Calculations with PBE in VASP determine the biaxial strain in the (0001) plane at which the density of Ti2Ni2N3F3 (R3) comes to 4.52 g/cm³, within 0.01 g/cm³. The accessible settings are limited to -2, -1, 0, +1 and +2 %.

The first run, at -1 %, gives 4.57 g/cm³. So far the value is too high, and stretching a crystal usually lowers its density. This points to 0 %, which gives 4.51 g/cm³. The result is within the tolerance, so the search stops here, after two runs.